For MgZnO2 (R3m), the share of Mg replaced by Cd was sought at which the shear modulus equalled 36 GPa to within 1 GPa. The shear modulus was calculated with SevenNet-l3i5 using SevenNet 0.13.0. Runs were possible only at the following settings: 0, 33.3, 66.7 and 100 %.

The first run, at 66.7 %, gave 30 GPa. The value was below the target. To establish the direction of change, a second run was made at 0 %, and it gave 42 GPa.

A linear estimate from the last two runs placed the target near 33 %. The run was made at the closest available setting, 33.3 %, and gave 36 GPa. As this was within the tolerance, the search stopped at that point.